**Screening films that contain mercury by ionisation energy**

Among 11 films that contain mercury, which one reaches an ionisation energy of 5.64 eV, to within 0.02 eV? Candidates are calculated one by one with LDA in VASP. For each candidate, the table below lists the mean nearest-neighbour distance from earlier calculations.

<table>
<tr><th>candidate</th><th>crystal structure</th><th>film</th><th>mean nearest-neighbour distance (Å)</th></tr>
<tr><td>Hg2AsI(11-20)</td><td>R3m</td><td>6.7 Å</td><td>2.578</td></tr>
<tr><td>HgZnTe2(11-20)</td><td>R3m</td><td>4.4 Å</td><td>2.589</td></tr>
<tr><td>CdHgTeSe(11-20)</td><td>P3m1</td><td>8.8 Å</td><td>2.622</td></tr>
<tr><td>MgHgS2(11-20)</td><td>R3m</td><td>6.1 Å</td><td>2.398</td></tr>
<tr><td>CdHgTeS(11-20)</td><td>P3m1</td><td>8.7 Å</td><td>2.537</td></tr>
<tr><td>HgCdTe2(11-20)</td><td>P3m1</td><td>4.5 Å</td><td>2.707</td></tr>
<tr><td>CdHgAsI(11-20)</td><td>R3m</td><td>8.9 Å</td><td>2.605</td></tr>
<tr><td>Ag2HgSiTe4(100)</td><td>I-42m</td><td>9.3 Å</td><td>2.580</td></tr>
<tr><td>Hg2TeSe(11-20)</td><td>P3m1</td><td>8.9 Å</td><td>2.631</td></tr>
<tr><td>ZnCdHgS3(010)</td><td>Imm2</td><td>4.0 Å</td><td>2.331</td></tr>
<tr><td>ZnCd2Hg3Te6(010)</td><td>Cm</td><td>20.2 Å</td><td>2.698</td></tr>
</table>

Earlier results for films that contain mercury show that those with a larger mean nearest-neighbour distance mostly have a lower ionisation energy. This guides the choice of the next candidate. I start with ZnCdHgS3(010), which gives 5.81 eV. That is too high, so the next candidate should have a larger mean nearest-neighbour distance: MgHgS2(11-20), with 2.398 Å. It gives 6.04 eV. The result for MgHgS2(11-20) moved away from the target, against the rule of thumb, so mean nearest-neighbour distance is not all that matters. The search continues. Since the value is too high, a larger mean nearest-neighbour distance is needed. Hg2AsI(11-20) has 2.578 Å and gives 5.65 eV. The search is complete after three runs, since this crystal is the one that was looked for.